A search was undertaken among 13 crystals that contain aluminium for a band gap of 1.79 eV, within 0.20 eV. Candidates are treated individually, with PBE+D3 in SIESTA. Prior to these calculations, the crystal structures had been relaxed with PBEsol. Each candidate's mean atomic mass, known beforehand, is given in the following table.

```
candidate          mean atomic mass (u)
Al2SiO5 (Pnma)                       20
GaAlN2 (R-3m)                        31
Al5In3N8 (P3m1)                      37
Al5C3N (P6_3/mmc)                    21
Al3AsP2 (P3m1)                       36
AlGaInSb3 (Imm2)                     96
AlIn2SbAs2 (Imm2)                    88
Al2GaAs2P (P1)                       51
Al3Ga2SbAs4 (R3m)                    64
Al2GaInO6 (R3)                       33
AlGaInN3 (P2_1)                      42
Al2O3 (C2/m)                         20
GaAl3As4 (P3m1)                      56
```

Earlier results for crystals that contain aluminium show that those with a higher mean atomic mass mostly have a smaller band gap, and this guides the choice of candidates.

The search started from GaAlN2, for which the calculated band gap is 2.32 eV.

As the value is too high, the search moved to a higher mean atomic mass, taking AlGaInN3 (42 u). The outcome was 1.86 eV.

This crystal meets the requirement, and the search is accordingly closed.